**Finding the uniaxial strain along z that gives Rh (fcc) a chosen pressure**

This search uses r2SCAN in the unnamed plane-wave code to find the uniaxial strain along z at which Rh (fcc) reaches a pressure of 4.2 GPa within 0.4 GPa. Runs were not possible at arbitrary settings. We could use -3, -2.5, -2, -1.5, -1 and -0.5 % and no others.

To start, we try -3 %, which gives 9.4 GPa.

The result so far is too high. Since stretching a crystal lowers the pressure in it, the next setting should lie on the side that corrects this, so we ran -1.5 %, which gave 4.4 GPa. This meets the target within the tolerance, and the search stops here. All together, two runs were made.